**Finding the pressure that gives ZrCo6SiGe5 (P6mm) a target volume per atom**

The study seeks the pressure at which ZrCo6SiGe5 (P6mm) has a volume per atom of 12.983 Å³, within 0.030 Å³. We run MACE-MPA-0 in MACE 0.3.16 to find it. Runs are available at 0, 2.5, 5 and 10 GPa and at no other setting.

A first calculation at 0 GPa gives 13.140 Å³. The value so far is too high. Since pressure lowers the volume per atom, the search moves to 2.5 GPa, which gives 12.970 Å³.

This falls inside the tolerance, and no further run is needed. Between the runs, the value would reach exactly 12.983 Å³ at about 2.31 GPa.